A target minimum direct gap among crystals of three elements

This section searches 16 crystals of three elements for a minimum direct gap of 4.4 eV, with a tolerance of 0.1 eV. Each candidate is calculated in turn with TASK using GPAW. The structures were taken from an earlier relaxation with PBEsol. The table below lists each candidate together with its mean atomic mass, which is known beforehand.

```
candidate              mean atomic mass (u)
Sc2GaN3 (P3m1)                           34
Sc3BiO6 (R3)                             44
Ba2PbO4 (I4/mmm)                         78
TiGeO4 (Cmmm)                            31
Ba3TeO2 (I4/mmm)                         95
Na2PtCl6 (Fm-3m)                         50
GePb2Se3 (P3m1)                         121
Zn2TeSe (P3m1)                           84
GaBAs2 (R3m)                             58
BaCd2P2 (P-3m1)                          85
AlGa5N6 (P3m1)                           38
Li8TiO6 (R-3)                            13
ZrPtSi (half-Heusler)                   105
Li2TiO3 (Immm)                           18
Ga2AsP (P3m1)                            61
YScN2 (C2/m)                             40
```

For crystals of three elements, earlier results indicate that the mean atomic mass and the minimum direct gap mostly move in opposite directions: a higher mean atomic mass tends to accompany a smaller value of minimum direct gap. The choice of candidates follows this. The first candidate is Ba3TeO2, with a minimum direct gap of 2.5 eV. To raise the value, the next candidate is YScN2, with a lower mean atomic mass of 40 u. Its result is 1.4 eV. The calculation for YScN2 did not bring the result closer to the target, which shows that factors other than the mean atomic mass play a part. The search goes on. Because the result is too low, Li8TiO6 is calculated next. Its mean atomic mass of 13 u is lower, and it yields 4.4 eV. This crystal fulfils the condition, which concludes the search.